This section searches 10 films that contain oxygen for an ionisation energy of 8.42 eV, within 0.10 eV. Calculations are done individually with GPAW, using r2SCAN.

Values of band gap for each candidate, from earlier calculations, are listed below.

| candidate | crystal structure | film | band gap (eV) |
|---|---|---|---|
| K2HBrO(100) | P2_1/m | 12.6 Å | 4.024 |
| BiVO4(110) | I4_1/amd | 7.7 Å | 2.401 |
| RbBrO3(11-20) | R3m | 9.2 Å | 4.690 |
| MgTiO3(001) | C2/m | 19.1 Å | 3.314 |
| KBrO3(11-20) | R3m | 5.9 Å | 4.948 |
| BaCuO2(001) | Cmcm | 8.0 Å | 0.776 |
| MgSiO3(0001) | R-3 | 9.1 Å | 4.551 |
| Cu2O(111) | Pn-3m | 7.3 Å | 0.751 |
| CaSO4(001) | Cmcm | 3.5 Å | 5.619 |
| SiO2(110) | rutile | 5.9 Å | 5.138 |

For films that contain oxygen, earlier results indicate that a larger band gap mostly goes with a higher ionisation energy. The next candidate is chosen on this basis.

The search starts with MgTiO3(001), which gives 6.77 eV. Below target. Next is SiO2(110), with a larger band gap (5.138 eV). Result: 8.48 eV. The crystal therefore matches the target, and no further candidates are needed.